At which biaxial strain in the (001) plane does the volume per atom of ZrHf2TiO8 (C2/m) come to 12.03 Å³, within 0.01 Å³? We determine this with r2SCAN in VASP. Calculations are possible at 0, +0.5, +1 and +1.5 % and at no intermediate or further settings.

A first calculation at 0 % gives 12.01 Å³. So far the result is too low, and stretching a crystal usually gives it more volume. The search therefore continues with +0.5 % and obtains 12.06 Å³. Neither 0 % nor +0.5 % gives a result within the tolerance, although the target of 12.03 Å³ lies between them and no setting exists in between. The nearest result belongs to 0 %, with 12.01 Å³, and a straight line through both results meets the target at approximately +0.20 %.